Crystals that contain hafnium: locating a target Fermi velocity

Among 10 crystals that contain hafnium, the one sought has a Fermi velocity of 3.7 ×10⁵ m/s, allowing 0.2 ×10⁵ m/s. Its Fermi velocity is obtained candidate by candidate with optB88-vdW in SIESTA.

Known values of the mean nearest-neighbour distance from earlier calculations are collected for all candidates here.

| candidate | structure | mean nearest-neighbour distance (Å) |
|---|---|---|
| HfIr3 | Cu3Au type | 2.807 |
| HfPd | CsCl type | 2.871 |
| HfGeN2 | P4/mmm | 2.295 |
| HfTe2 | CdI2 type | 2.904 |
| HfN | rock salt | 2.273 |
| HfTiCN | P4/mmm | 2.225 |
| ZrHfN2 | P4/mmm | 2.289 |
| HfVSi2 | Pmmm | 2.642 |
| HfTaC2 | P-6m2 | 2.180 |
| ZrHfB2 | P4/mmm | 2.437 |

Within crystals that contain hafnium, earlier results link a larger mean nearest-neighbour distance to a lower Fermi velocity in most cases, which guides the choice of candidates.

The search opens with HfTiCN, whose Fermi velocity comes out as 6.6 ×10⁵ m/s.

Since the result exceeds the target, HfVSi2 follows, its mean nearest-neighbour distance being larger at 2.642 Å. The result is 3.9 ×10⁵ m/s.

Here the crystal that was looked for is found, and no further candidates are needed.